In this exercise, we search 11 crystals of space group F222 that contain germanium for one with a density of states near the Fermi level of 0.511 states/eV per atom, to within 0.009 states/eV per atom. Each candidate is calculated separately with r2SCAN in VASP 6.6.1.

We start from the mean nearest-neighbour distance of each candidate, which earlier calculations provide. The values are collected below.

```
candidate	mean nearest-neighbour distance (Å)
ZrSiGe	2.6936
TiNbSi2Ge2	2.5787
TiMoSi2Ge2	2.5391
VMoSi2Ge2	2.5136
HfTiSi2Ge2	2.6229
NbMoSi2Ge2	2.5581
TiVSi2Ge2	2.5364
HfSiGe	2.6650
TiSiGe	2.5797
TiNbGe4	2.6321
VSiGe	2.5013
```

To choose the next candidate, we use a trend seen in earlier results for crystals of space group F222 that contain germanium: those with a larger mean nearest-neighbour distance mostly have a lower density of states near the Fermi level.

The first candidate is TiVSi2Ge2, and its density of states near the Fermi level comes out as 0.322 states/eV per atom. Since we are below the target, we move to a smaller mean nearest-neighbour distance and try VSiGe, with a mean nearest-neighbour distance of 2.5013 Å. This gives 0.516 states/eV per atom. The result is within the tolerance, and this crystal is the one the search was after.